Using LDA calculations in PySCF 2.15.1, one crystal at a time, we look among 12 sheets that contain tellurium for an ionisation energy of 5.192 eV, within 0.040 eV. The crystal structures used here had been relaxed beforehand with another method, PBE+D3(BJ). The band gap of every candidate is already known from earlier calculations, and the values are collected in the following table.

| candidate | form | band gap (eV) |
|---|---|---|
| Bi2Sb2Te5Se | single layer | 0.7 |
| BiSbTe3 | 3 layers | 0.3 |
| Bi2Te3 | 3 layers | 0.4 |
| Sb2Te3 | 3 layers | 0.3 |
| Bi4AsTe4Cl | single layer | 0.2 |
| MoTeSe | 4 layers | 0.4 |
| BiSbTe2Se | parallel, Te over Sb | 0.5 |
| Bi4Te3S3 | single layer | 0.4 |
| Mo2TeS3 | 2 layers | 1.0 |
| Bi4Te4SeS | 2 layers | 0.5 |
| BiSbTeSe2 | single layer | 0.8 |
| BiSb3Te2Se4 | single layer | 0.8 |

For sheets that contain tellurium, earlier results indicate that band gap and ionisation energy mostly rise together: those with a larger band gap tend to have a higher ionisation energy. We let this steer the search.

The first candidate is Bi2Sb2Te5Se, and its ionisation energy comes out as 5.337 eV. This is too high, so we turn to a crystal with a smaller band gap: BiSbTe2Se, whose band gap is 0.5 eV. It gives 5.194 eV. The result meets the condition, so this is the crystal sought, found after two runs.